Among 10 point defects in crystals that contain indium, which one has a substitution energy of 1.296 eV to within 0.060 eV? We calculate the substitution energy with PET-OMat-S in UPET 0.3.1, taking one candidate at a time. Earlier calculations provide the change in volume per atom of every candidate. These values are collected in the following table.

| candidate | crystal structure | defect | change in volume (%) |
|---|---|---|---|
| AlIn2Sb3 | P3m1 | Mg-doped, cell of 36 atoms | −0.457 |
| Sc4InN5 | C2/m | Se-doped, cell of 30 atoms | 5.063 |
| GaInAsP | Pmm2 | Pb-doped, −1% biaxial strain in the (001) plane, cell of 32 atoms | 0.699 |
| AlIn5As2P4 | Cm | Ge-doped, cell of 36 atoms | 0.897 |
| Al4In4Sb3AsP4 | R3m | Mg-doped, cell of 32 atoms | −0.335 |
| Ga3InP4 | R3m | Si-doped, +3% biaxial strain in the (0001) plane, cell of 32 atoms | −0.338 |
| AlInSbAs | R3m | Ga-doped, cell of 28 atoms | −1.470 |
| In5AsP4 | R3m | S-doped, cell of 30 atoms | 0.504 |
| Al2Ga3InN6 | P-4m2 | Zn-doped, cell of 48 atoms | −0.921 |
| GaInSb2 | P3m1 | Zn-doped, cell of 36 atoms | −1.581 |

For point defects in crystals that contain indium, earlier results indicate that the substitution energy is mostly higher where the change in volume per atom is larger. The choice of candidates follows this trend.

The search opens with Zn-doped GaInSb2, which gives 0.128 eV. Too low. Following the rule of thumb, we move to a larger change in volume per atom and calculate Ge-doped AlIn5As2P4 (0.897 %), which gives 1.284 eV. Since the result falls within the tolerance, the search ends with this crystal.